## Dependence of the volume per atom of MnSnO3 (R3c) on biaxial strain in the (0001) plane

The question addressed was at what biaxial strain in the (0001) plane the volume per atom of MnSnO3 (R3c) would be 11.57 Å³, with a tolerance of 0.02 Å³. It was answered by a series of PBEsol calculations in VASP 6.6.1. No settings other than -4.5, -3, -1.5 and 0 % could be used for the runs.

The search began at 0 %, where the result was 11.72 Å³. The current value was too high, and because stretching a crystal usually gives it more volume, the search turned to the side this implied. At -3 % the result was 11.42 Å³. A linear estimate from the last two runs placed the target near -1.5 %. The run was made at the closest available setting, -1.5 %, and gave 11.57 Å³. As this was within the tolerance, the search stopped at that point.